Search for the strain along [001] under uniaxial stress that gives TaAlO4 (Cmc2_1) a target minimum direct gap

At which strain along [001] under uniaxial stress does TaAlO4 (Cmc2_1) have a minimum direct gap of 3.391 eV? A deviation of up to 0.030 eV is accepted. The search uses LDA calculations run in SIESTA. Before these calculations, all structures were relaxed with PBE. Calculations can be performed at -3, -1.5, 0, +1.5 and +3 % and at no other setting.

The first run is made at 0 %. It gives 3.270 eV.
The value is too low. A single run cannot show the direction. So a second run is made at -1.5 %, giving 3.123 eV.
A linear estimate from the last two runs gives about +1.2 %. The closest setting available is +1.5 %. The run there gives 3.395 eV.
The target of 3.391 eV is met within the tolerance. The search stops here.